The aim is to find, among 16 crystals that contain yttrium, one whose Debye temperature is 511.73 K within 20.00 K. Candidates are done one at a time, with PET-OMAD-S in UPET 0.3.1.

For all candidates the mean atomic mass is known in advance.

| candidate | mean atomic mass (u) |
|---|---|
| YAsO4 (I4_1/a) | 37.97 |
| La3YAl8 (P-4m2) | 60.12 |
| YAl4N5 (I4/m) | 26.69 |
| Y3In2Ag (P-3m1) | 100.70 |
| Y2SbP (P4/mmm) | 82.64 |
| YScIn2N4 (R-3m) | 52.44 |
| Y2Sc3N5 (I4/mmm) | 38.27 |
| YAsO4 (I4_1/amd) | 37.97 |
| Y3CuAu2 (P-3m1) | 120.70 |
| Na3YIn2S6 (C2/m) | 48.32 |
| YScN2 (I4_1/amd) | 40.47 |
| YTi2S4I (P4/mmm) | 54.97 |
| YInAu2 (Heusler) | 149.42 |
| YNi2 (cubic Laves) | 68.76 |
| Y3ScNi4Bi4 (P-43m) | 115.20 |
| Y9ScIn2N12 (C2/m) | 51.78 |

Among crystals that contain yttrium, those with a higher mean atomic mass mostly have a lower Debye temperature. Earlier results show this. The search uses it.

The first candidate is Y2SbP. Its Debye temperature comes out at 319.80 K.

The result is below the target, so a crystal with a lower mean atomic mass comes next. This is Na3YIn2S6, with 48.32 u. Its result is 329.30 K.

This is below the target. A candidate with a lower mean atomic mass is needed, and YAsO4 (I4_1/a) (37.97 u) is chosen. It gives 503.27 K.

This crystal is the one sought. No further candidates need checking.